# Screening crystals that contain thallium for a target formation energy

Aim: find which of 8 crystals that contain thallium has a formation energy of −0.24 eV/atom, within 0.01 eV/atom. The formation energy is calculated with PBE+D3(BJ) in GPAW 26.7.0, one candidate at a time. The candidates and their mean nearest-neighbour distance, as known from earlier calculations, are as follows.

```
candidate    structure  mean nearest-neighbour distance (Å)
Ga2Tl2Se3S        P3m1                               2.5745
GaTlTeSe        P6_3mc                               2.6570
GaTlTeSe           R3m                               2.6588
LuTlCu2        Heusler                               2.8215
Ga4Tl4Se5S3       P3m1                               2.5576
Tl2Pt4Bi3I3         Cm                               2.7655
GaTlSeS          P-6m2                               2.5352
GaTlTeSe         P-6m2                               2.6498
```

For crystals that contain thallium, earlier results link mean nearest-neighbour distance and formation energy. A larger mean nearest-neighbour distance mostly comes with a higher formation energy. The choice below follows this.

The search starts with GaTlTeSe (P6_3mc). Result: −0.20 eV/atom.

Above the target. Next candidate: Ga2Tl2Se3S, with a smaller mean nearest-neighbour distance of 2.5745 Å. Result: −0.35 eV/atom.

A straight line through the last two results puts the target at a mean nearest-neighbour distance of about 2.6350 Å. Closest among those left is GaTlTeSe (P-6m2) (2.6498 Å), which gives −0.24 eV/atom.

The result is within the tolerance. This crystal is the answer. The search took three runs.